The aim is to find the pressure at which the density of CsHf2InO6 (P4/mmm) reaches 8.1 g/cm³, within 0.1 g/cm³. Calculations with PBE in SIESTA are used to answer this. Calculations are available only at the settings 0, 3, 6 and 9 GPa.

At 6 GPa, the first calculation yields 8.4 g/cm³. It is established that pressure raises the density. Since the value so far is too high, the search moved to 3 GPa, where the calculation gave 8.3 g/cm³. The last run came closer but fell short, so the setting is moved further, to 0 GPa. This gives 8.1 g/cm³. Since this value is within the tolerance of the target value, no further runs are needed.